Screening crystals that contain cobalt for a set value of longitudinal speed of sound

The search concerns 11 crystals that contain cobalt. The aim is to find one with a longitudinal speed of sound of 5.27 km/s ± 0.05 km/s, calculating the candidates one at a time with EAM in LAMMPS 22 Jul 2025. Earlier calculations give the mean nearest-neighbour distance for every candidate. The values are as follows.

| candidate | structure | mean nearest-neighbour distance (Å) |
|---|---|---|
| CoCuPdPt | Pmmm | 2.602 |
| Al8CoNi7 | Pmmm | 2.448 |
| CoCuAg2 | P4mm | 2.619 |
| CoNiPdPt | P4mm | 2.603 |
| Co3Au | Cu3Au type | 2.613 |
| Ta4Co7Cu | C2/m | 2.533 |
| Fe2CoPt | Pmm2 | 2.554 |
| Al2Co5Pt | R-3m | 2.484 |
| FeCoNiPt | Pm | 2.501 |
| CoCu5Pt | Cm | 2.509 |
| Fe4Co3Ni | I4/mmm | 2.454 |

Among crystals that contain cobalt, a larger mean nearest-neighbour distance has mostly gone with a lower longitudinal speed of sound in earlier results. The choice of candidates follows this.

Starting with CoCu5Pt, the result is 4.35 km/s. A value below the target calls for a smaller mean nearest-neighbour distance. The choice is Al8CoNi7, whose mean nearest-neighbour distance is 2.448 Å, and its result is 6.45 km/s. The last two results, taken on a straight line, point to a mean nearest-neighbour distance near 2.482 Å. The next candidate is therefore Al2Co5Pt, at 2.484 Å, which gives 5.29 km/s. This is the crystal sought. The search ends after three runs.